## Screening crystals of two elements by minimum direct gap

Target: a minimum direct gap of 0.409 eV, within 0.100 eV, among 12 crystals of two elements. Candidates were calculated one by one with PBE+D3(BJ) in Quantum ESPRESSO. The crystal structures had been relaxed beforehand with r2SCAN. For all candidates the mean atomic mass is already available:

<table>
<tr><th>candidate</th><th>mean atomic mass (u)</th></tr>
<tr><td>CdP2 (P4_32_12)</td><td>58.12</td></tr>
<tr><td>InP (wurtzite)</td><td>72.90</td></tr>
<tr><td>SiC (P3m1)</td><td>20.05</td></tr>
<tr><td>CdP2 (Pna2_1)</td><td>58.12</td></tr>
<tr><td>Na3Sb (P6_3/mmc)</td><td>47.68</td></tr>
<tr><td>AlN (zinc blende)</td><td>20.49</td></tr>
<tr><td>K3Sb (P6_3/mmc)</td><td>59.76</td></tr>
<tr><td>LiF (rock salt)</td><td>12.97</td></tr>
<tr><td>B6P (R-3m)</td><td>13.69</td></tr>
<tr><td>ZnF2 (rutile)</td><td>34.46</td></tr>
<tr><td>ZnS (P4_2/mnm)</td><td>48.72</td></tr>
<tr><td>SbO2 (C2/c)</td><td>51.25</td></tr>
</table>

For crystals of two elements, earlier results show that a higher mean atomic mass mostly goes with a smaller minimum direct gap. The choice of candidate follows this.

The first candidate is B6P, with a minimum direct gap of 2.530 eV. The value is too high, so the next candidate, ZnF2, has a higher mean atomic mass (34.46 u). It yields 3.567 eV. With ZnF2 the result drifted away from the target, against expectation from the mean atomic mass. So the mean atomic mass is not all that counts, and we went on. Because the last result exceeds the target, K3Sb is taken next for its higher mean atomic mass of 59.76 u. Its result is 0.454 eV. That identifies the crystal sought, and no further candidates are needed.